Tuning the Fermi velocity of PdRh (P4/mmm) by strain along [110] under uniaxial stress

We looked for the strain along [110] under uniaxial stress at which the Fermi velocity of PdRh (P4/mmm) comes to 3.49 ×10⁵ m/s, allowing a tolerance of 0.01 ×10⁵ m/s. Each run used LDA in Elk. Structures were relaxed with PBEsol first, and the properties were then calculated on those fixed structures with a different method. Calculations are available only at the following settings: -3.6, -2.4, -1.2 and 0 %.

Starting from −2.4 %, the first result is 3.51 ×10⁵ m/s. The result lies above the target. To learn which way to move, a second run was made at 0 %, and it gives 3.62 ×10⁵ m/s. That step took the value the wrong way. A run on the other side, at −3.6 %, yields 3.46 ×10⁵ m/s. Here the available settings are simply too coarse. The target of 3.49 ×10⁵ m/s falls between neighbouring settings −3.6 % and −2.4 %, and neither result is within the tolerance. Interpolating in a straight line gives about −2.9 %. The closest actual result is 3.51 ×10⁵ m/s, for −2.4 %.